We want to find the share of Pt replaced by Ni at which TiPtGe (half-Heusler) has a Poisson's ratio of 0.410, within 0.002. To find it, we use calculations with SevenNet-0, carried out in SevenNet 0.13.0. Calculations are available only at the following settings: 0, 25, 50, 75 and 100 %.

Our starting point is 100 %, which gives 0.392. Since the first run already sat at one end of the range of settings and its value was too low, the remaining candidates all lie on one side of it. Of these, 75 % comes next, and it gives 0.394.

The last step went the right way but not far enough, so the next run is at 50 %, further on. It gives 0.410. This is within the tolerance of the target, so the search ends here.